Using VASP 6.6.1 with PBEsol, I went through 12 crystals of four elements one at a time to find one with a formation energy of -0.90 eV/atom, within 0.07 eV/atom. Earlier calculations give the volume per atom of every candidate, listed below.

```json
[
  {"candidate": "SrSbNO2", "structure": "I4/mcm", "volume per atom (Å³)": 13.041},
  {"candidate": "Al2B2PN3", "structure": "P3m1", "volume per atom (Å³)": 9.811},
  {"candidate": "Mg4GaCuO6", "structure": "P2/m", "volume per atom (Å³)": 9.593},
  {"candidate": "Mg3Zn2CdTe6", "structure": "P31m", "volume per atom (Å³)": 31.647},
  {"candidate": "Rb2Y2S3O", "structure": "Pm", "volume per atom (Å³)": 24.504},
  {"candidate": "GaIn6As6N", "structure": "R3m", "volume per atom (Å³)": 25.854},
  {"candidate": "VZn2BO6", "structure": "R3", "volume per atom (Å³)": 9.558},
  {"candidate": "RbCeSeO", "structure": "Pmm2", "volume per atom (Å³)": 30.468},
  {"candidate": "HfSi2GeO8", "structure": "Imm2", "volume per atom (Å³)": 9.427},
  {"candidate": "Sr2NbGaN4", "structure": "P4mm", "volume per atom (Å³)": 14.852},
  {"candidate": "ZrTiSn2O6", "structure": "P4mm", "volume per atom (Å³)": 13.375},
  {"candidate": "GaCd2AgS4", "structure": "Pmn2_1", "volume per atom (Å³)": 22.845}
]
```

Guide for the choice: in earlier results for crystals of four elements, those with a larger volume per atom mostly also have a higher formation energy.

The first run is for GaIn6As6N: -0.02 eV/atom. That's too high, so next is a crystal with a smaller volume per atom: Sr2NbGaN4, at 14.852 Å³. It gives -0.92 eV/atom. That matches the target of -0.90 eV/atom, and the search is done after two runs.